At which strain along [0001] under uniaxial stress does the phonon-limited hole mobility at 300 K across the stress of ScAlInN3 (P3m1) come to 57.19 cm²/(V s), within 4.00 cm²/(V s)? We answered this with PBEsol calculations in Quantum ESPRESSO. The mobility also draws on other calculations: HSE06 bands from VASP, and GGA electron–phonon couplings from Quantum ESPRESSO. Only 0, +1, +2 and +3 % are available as settings for the runs.

The run at 0 % gives 44.70 cm²/(V s). An extreme setting was tried first. It gave a value that was too low, which left settings on one side only. The second run, with +1 %, gave 47.92 cm²/(V s).

From a straight line through the last two results, the target lies at about +3.9 %. At +3 %, the closest setting, the value is 70.65 cm²/(V s). The linear estimate is +1.8 %. The nearest setting we can use is +2 %. It gives 66.02 cm²/(V s). No available setting reaches 57.19 cm²/(V s) within the tolerance. The two neighbouring settings +1 % and +2 % give results on either side of it. Of these, +2 % is closer, with 66.02 cm²/(V s). Linear interpolation places the target at about +1.5 %.